# A screen of films with (11-20) faces that contain sulfur by ionisation energy

To find which of 9 films with (11-20) faces that contain sulfur reached an ionisation energy of 4.92 eV, within 0.06 eV, candidates were calculated singly with LDA in VASP 6.6.1. The structures used here had first been relaxed with PBE.

Previous calculations supplied the starting point, namely the band gap of each candidate, listed here.

| candidate | crystal structure | film | band gap (eV) |
|---|---|---|---|
| Pb3SeS2(11-20) | P-3m1 | 8.6 Å | 1.21 |
| In2CS(11-20) | R3m | 11.5 Å | 0.26 |
| Pb2SeS(11-20) | R-3m | 8.6 Å | 1.15 |
| ScTlS2(11-20) | P6_3/mmc | 9.5 Å | 1.35 |
| Y4CdAs4S(11-20) | R3m | 9.0 Å | 1.07 |
| SnPbTeS(11-20) | R3m | 11.0 Å | 0.48 |
| ZnCd2SeS2(11-20) | P3m1 | 8.3 Å | 1.53 |
| Al2CS(11-20) | P3m1 | 6.9 Å | 1.45 |
| Cd3SeS2(11-20) | P3m1 | 8.5 Å | 1.40 |

Earlier results for films with (11-20) faces that contain sulfur showed that those with a larger band gap mostly had a higher ionisation energy, and this guided the choice. ZnCd2SeS2(11-20) was calculated first. Its ionisation energy came to 6.15 eV. With the result too high, the next pick was SnPbTeS(11-20), whose band gap was smaller at 0.48 eV. It gave 4.72 eV. The value was too low, pointing to a larger band gap. The next candidate, Y4CdAs4S(11-20) with 1.07 eV, gave 4.69 eV. Contrary to the rule of thumb, Y4CdAs4S(11-20) took the value further from the target. The band gap alone did not decide the outcome, and the search continued. Since the value was below the target, Pb2SeS(11-20) was tried next, with a larger band gap of 1.15 eV. The result was 4.94 eV. The match was close enough to 4.92 eV, and the search among the crystals ended with this one.